### Screening crystals of four elements by elastic constant C44

There are 10 crystals of four elements to choose from. We want one whose elastic constant C44 is 42.1 GPa, to within 7.0 GPa. The elastic constant C44 is calculated for each candidate in turn, with UPET at the PET-OMAD-S level.

Earlier calculations give the volume per atom of each candidate. The table below lists them.

| candidate | structure | volume per atom (Å³) |
|---|---|---|
| Y2ScAlN4 | R3m | 12.0 |
| HfTiWN3 | P3m1 | 10.2 |
| AlAgRuW | F-43m | 14.9 |
| TaV5CN5 | P3m1 | 8.9 |
| K2HgSnTe4 | I-42m | 32.9 |
| Sc2AlIn2N5 | R3m | 11.1 |
| Al5BPN5 | P3m1 | 10.8 |
| Li2AgAuSn2 | P-6m2 | 19.0 |
| AlCuAgPt | P4/mmm | 14.2 |
| Al2InAsP2 | P3m1 | 22.8 |

Among crystals of four elements, a larger volume per atom mostly goes with a lower elastic constant C44. This comes from earlier results. It helps us pick the next candidate.

1. The search begins with Al2InAsP2, which gives 29.8 GPa.
2. This is too low. So we pick a crystal with a smaller volume per atom: AlAgRuW, at 14.9 Å³. It gives 46.0 GPa.

With 46.0 GPa, AlAgRuW is close enough to 42.1 GPa. We stop here after two runs.